At which strain along [100] under uniaxial stress does the volume per atom of HfTiO4 (Pmmm) reach 11.579 Å³, within 0.007 Å³? We answer this with CHGNet 0.3.0 calculations in the chgnet package. The accessible settings are restricted to -3.6, -2.4, -1.2 and 0 %.

We start at 0 % and obtain 11.715 Å³. The value obtained so far is too high. It is known that stretching a crystal usually gives it more volume, so the search moves to −2.4 % and obtains 11.629 Å³. Drawing a straight line through the last two results points to about −3.8 %. The run at −3.6 %, closest to this, gives 11.582 Å³. The search ends at −3.6 %, where the result of 11.582 Å³ matches 11.579 Å³ within tolerance, after three runs.